We calculate the volume per atom of 11 crystals of space group P-4m2 one by one with r2SCAN in VASP until one reaches 21.24 Å³ within 0.70 Å³. We already know the mean atomic mass of all candidates, as the following table shows.

| candidate | mean atomic mass (u) |
|---|---|
| GaAl3N4 | 25.84 |
| Ga3InP4 | 55.99 |
| Al2SbP | 51.67 |
| SiGe3 | 61.49 |
| Al2BiN | 69.24 |
| HfSiO4 | 45.10 |
| GaAlN2 | 31.18 |
| AgI2 | 120.56 |
| MgHgSe2 | 95.71 |
| ZnSnN2 | 53.03 |
| ZnSb2C | 80.23 |

Among crystals of space group P-4m2, a higher mean atomic mass mostly goes with a larger volume per atom, according to earlier results. The search uses this to pick candidates.

We start with MgHgSe2, which gives 27.85 Å³.

The result is too high, so we move to a crystal with a lower mean atomic mass: Al2BiN, with 69.24 u. It gives 18.33 Å³.

By linear estimate from the last two results, the target lies near a mean atomic mass of 77.33 u. The closest remaining candidate, ZnSb2C at 80.23 u, gives 21.91 Å³.

This crystal meets the criterion, and the search closes.